Locating the uniaxial strain along z at which BeS (zinc blende) reaches a target band gap

The aim is to find the uniaxial strain along z that brings the band gap of BeS (zinc blende) to 3.47 eV, within 0.02 eV. We answer this with r2SCAN in the unnamed code. The available settings are limited to -3, -2.5, -2, -1.5, -1, -0.5 and 0 %.

At 0 %, the first calculation yields 3.59 eV. The result at the extreme setting exceeds the target, which leaves settings on a single side. Of these, −0.5 % is the next to run, and it returns 3.53 eV. A straight line through the last two runs reaches the target at about −1.00 %. The nearest available setting is −1 %, which gives 3.48 eV. This value is within the tolerance, which ends the search.